### Choice of share of W replaced by Ag for a set mean nearest-neighbour distance of W (bcc)

Which share of W replaced by Ag gives W (bcc) a mean nearest-neighbour distance of 2.8111 Å? The tolerance is 0.0030 Å. Runs with vdW-DF-cx in SIESTA settle this. Each run must use one of the settings 0, 25, 50, 75 and 100 %.

At 75 % the result is 2.7781 Å. This is too low. One run does not show which way to go. A second run at 50 % gives 2.7633 Å. The step led away from the target. The next run is at 100 %. It gives 2.8125 Å. The tolerance is met. The search is complete after three runs.